A search among crystals with the cubic perovskite structure for a given Debye temperature

The search covers 11 crystals with the cubic perovskite structure, with a target Debye temperature of 548 K and a tolerance of 20 K. The Debye temperature of one candidate at a time is calculated with SevenNet-l3i5 in SevenNet.

The mean nearest-neighbour distance of each candidate is known from earlier calculations and is listed below.

```
candidate  mean nearest-neighbour distance (Å)
SrTiO3                                   2.135
ScInO3                                   2.202
LaFeSe3                                  2.597
BaPbO3                                   2.359
KPbF3                                    2.622
SrRuSe3                                  2.728
GaCoO3                                   1.998
SrHfO3                                   2.242
NaMgF3                                   2.140
BaRuO3                                   2.200
LaAlO3                                   2.063
```

Earlier results for crystals with the cubic perovskite structure show that a larger mean nearest-neighbour distance mostly comes with a lower Debye temperature. This trend guides the choice of candidates.

The search starts with LaAlO3, which gives 624 K.

With the result too high, the search turns to a larger mean nearest-neighbour distance. BaRuO3, with 2.200 Å, gives 433 K.

A linear estimate based on the last two results points to a mean nearest-neighbour distance of about 2.118 Å, and SrTiO3, the nearest remaining candidate at 2.135 Å, yields 642 K.

Linear estimation from the last two results places the target near a mean nearest-neighbour distance of 2.164 Å. The closest remaining candidate is NaMgF3, at 2.140 Å, which gives 548 K.

The result agrees with the target of 548 K within the tolerance. The search ends with this crystal.